# Finding the share of Se replaced by S at which Hg2TeSe (P3m1) reaches a target density

To find the share of Se replaced by S that gives Hg2TeSe (P3m1) a density of 8.000 g/cm³ (within 0.008 g/cm³), I ran a series of LDA calculations in VASP 6.6.1. Of all the settings one might want, only 0, 25, 50, 75 and 100 % can actually be computed.

The first run, at 75 %, gives 8.043 g/cm³. The value is above the target. With only one point the direction is unknown, so I tried 50 % next, which gives 8.087 g/cm³.

Drawing a straight line through the last two points puts the target near 99 %. I used 100 %, the closest available setting, and got 7.995 g/cm³. That falls within the tolerance around the target, which ends the search.

For reference, the table below lists every run from above in the order they were run.

| share replaced (%) | density (g/cm³) |
|---|---|
| 75 | 8.043 |
| 50 | 8.087 |
| 100 | 7.995 |